Biaxial strain in the (001) plane and the maximum atomic spin moment of Fe2TeSe (P4mm)

The biaxial strain in the (001) plane is varied until the calculated maximum atomic spin moment of Fe2TeSe (P4mm) comes within 0.009 μB of 1.618 μB. All runs use LDA in GPAW. These calculations used structures relaxed in advance with rev-vdW-DF2. Results may be obtained at -3.6, -2.4, -1.2 and 0 %, but not at intermediate or other settings.

A first calculation at -1.2 % gives a value of 1.643 μB.

With the value too high and the trend unknown, the next run is placed at -3.6 %, giving 1.734 μB.

Drawing a straight line through the two latest results gives about -0.5 % for the target. The run is made at 0 %, the nearest available setting, and yields 1.599 μB.

Between the adjacent settings -1.2 % and 0 % the calculated value passes the target of 1.618 μB, but neither result is within the tolerance. Interpolating linearly gives an estimated setting of about -0.5 %. The closest result obtained is that for 0 %, 1.599 μB.